# Finding the strain along [010] under uniaxial stress that gives Ga2AsP (Pmn2_1) a chosen mean nearest-neighbour distance

The question here is at which strain along [010] under uniaxial stress the mean nearest-neighbour distance of Ga2AsP (Pmn2_1) reaches 2.3954 Å, within 0.0007 Å. We answer it with PET-MAD-S 1.6 calculations in UPET 0.3.1. The available settings are limited to 0, +0.8, +1.6 and +2.4 %.

The first run, at 0 %, gives 2.3817 Å. Our current value is too low, and stretching a crystal usually moves its atoms apart. The search therefore moves to +0.8 %, which gives 2.3862 Å. A linear estimate from the last two runs points to about +2.44 %. The nearest setting we can use is +2.4 %, and it gives 2.3959 Å. The result falls within the tolerance, so the search is finished after three runs.